The search concerns 13 crystals that contain nickel, of which one with a longitudinal speed of sound of 5.4 km/s (within 0.1 km/s) is wanted. Each longitudinal speed of sound is calculated separately with PET-OMat-S in UPET 0.3.1. Values of the mean atomic mass are known for all candidates and are summarised below.

```
candidate    structure  mean atomic mass (u)
Y2MgCdNi          Cmmm                  74.6
Cs2ZrNi3F12       R-3m                  42.3
Al2NiCu2Rh3       Fmm2                  68.6
CoNiPtSi6         Imm2                  53.5
CrFeNiPt          P4mm                  90.4
NiPtSn2          P-3m1                 122.8
Ni3SO6              R3                  30.4
V2Ni9W             R3m                  67.8
LuAlNiRe         F-43m                 111.7
Al8CoNi3         Pm-3m                  37.6
CaCoNiSn2        I-4m2                  79.0
MnNiSb6           C2/m                 105.5
CoNi4Si10         C2/m                  38.3
```

Earlier results for crystals that contain nickel indicate that a higher mean atomic mass mostly comes with a lower longitudinal speed of sound, and the candidates are chosen with this in mind.

1. As the first candidate, Al8CoNi3 is calculated, and its longitudinal speed of sound comes out as 6.2 km/s.
2. Too high a value is obtained, so the search moves to a higher mean atomic mass. For V2Ni9W, with 67.8 u, the result is 5.8 km/s.
3. With a straight line through the last two results, the target is placed at a mean atomic mass of about 98.0 u. Of the candidates left, MnNiSb6 is nearest, at 105.5 u, and the result is 4.1 km/s.
4. A straight line through the last two results places the target at a mean atomic mass of about 76.7 u. Of the remaining candidates, Y2MgCdNi comes nearest (74.6 u) and gives 4.1 km/s.
5. The result falls short of the target, and a candidate with a lower mean atomic mass is therefore chosen, namely Al2NiCu2Rh3 (68.6 u). It yields 5.4 km/s.

The target of 5.4 km/s is met by Al2NiCu2Rh3, with 5.4 km/s, after five runs.